# Selection by volume per atom among crystals of space group Cm that contain sulfur

This entry records a search among 12 crystals of space group Cm that contain sulfur for one with a volume per atom of 25.880 Å³, to within 0.200 Å³. Candidates are calculated one after another using PET-OMat-S in UPET. The mean atomic mass is already known for every candidate and is listed below.

```
candidate      mean atomic mass (u)
Ge2Bi2S5                       80.4
Zn4Be2TeSe3S2                  59.0
Ge3Sn2Se4S                     80.3
Ge2Bi2Te4S                    122.9
Zn4CdSe2S3                     62.8
Li4SiGeS6                      26.7
Zn3Te2S                        80.6
Ga4TeSe2S                      74.6
Zn4Te2SeS                      78.5
CdCu2SnSe3S                    78.4
RuTeS                          86.9
Cu3SbTeS3                      67.0
```

Among crystals of space group Cm that contain sulfur, a higher mean atomic mass has in earlier results mostly gone with a larger volume per atom, and the selection is made accordingly.

Starting with Zn3Te2S, the result was 26.229 Å³. As the value is too high, the search moved to a lower mean atomic mass, choosing CdCu2SnSe3S (78.4 u). The calculation gave 24.375 Å³. The value lies below the target. The next calculation was for Ge2Bi2S5, which has a higher mean atomic mass (80.4 u), and the result was 25.868 Å³. The result matches the target of 25.880 Å³, so this is the crystal that was looked for. The search took three runs.